The aim is to find the biaxial strain in the (110) plane at which K2TaNbO6 (P4/mmm) has a density of 5.824 g/cm³ (tolerance 0.006 g/cm³). Calculations were run with PBEsol in VASP. The available settings are limited to -0.5, 0, +0.5 and +1 %.

A first calculation at 0 % returns 5.864 g/cm³.

The value so far is too high. Since stretching a crystal usually lowers its density, the next run used +0.5 %, which gave 5.826 g/cm³.

This is within the tolerance of the target, so the search ends here.